### Finding the strain along [1-100] under uniaxial stress that gives WMo3 (R-3m) the wanted volume per atom

The aim here is to find the strain along [1-100] under uniaxial stress at which WMo3 (R-3m) has a volume per atom of 15.76 Å³, within 0.02 Å³. The calculations use PET-MAD-S 1.6 in UPET 0.3.1. We only have calculations at -2.4, -1.2, 0, +1.2 and +2.4 %, so those are the settings to choose from.

The search begins at 0 %, with a result of 15.86 Å³. The value so far is too high. Since stretching a crystal usually gives it more volume, the next setting to try is −1.2 %, which gives 15.77 Å³. With 15.77 Å³ at −1.2 %, the target of 15.76 Å³ is met after two runs.